# Screening crystals of two elements for a specified volume per atom

Of 13 crystals of two elements, which reaches a volume per atom of 19.43 Å³, within 0.50 Å³? Calculations with revPBE+D3 in GPAW 26.7.0 answer this, one candidate at a time. Known mean atomic mass of the candidates:

| candidate | structure | mean atomic mass (u) |
|---|---|---|
| SiO2 | R32 | 20.03 |
| TaS2 | CdI2 type | 81.69 |
| SnS2 | CdI2 type | 60.94 |
| TiSe2 | CdI2 type | 68.60 |
| GaP | wurtzite | 50.35 |
| SnO2 | P4_2/mnm | 50.24 |
| SiC | P6_3mc | 20.05 |
| GaN | wurtzite | 41.87 |
| TaSe2 | P6_3/mmc | 112.96 |
| ScF3 | ReO3 type | 25.49 |
| SnSe2 | CdI2 type | 92.22 |
| ZnS | wurtzite | 48.72 |
| CuO | Cccm | 39.77 |

Within crystals of two elements, earlier results show mean atomic mass and volume per atom mostly rising together, a higher mean atomic mass with a larger volume per atom. This guides the search.

SiO2 is calculated first and gives 16.34 Å³. The value falls short of the target, so the next candidate has a higher mean atomic mass. GaN, at 41.87 u, gives 11.94 Å³. The rule of thumb fails for GaN, whose result lies further from the target. The mean atomic mass is not the only factor. Since the value falls short of the target, the next candidate should have a higher mean atomic mass. The calculation for TaS2, whose mean atomic mass is 81.69 u, gives 19.10 Å³. This meets the target within the tolerance, so the search ends here with this crystal.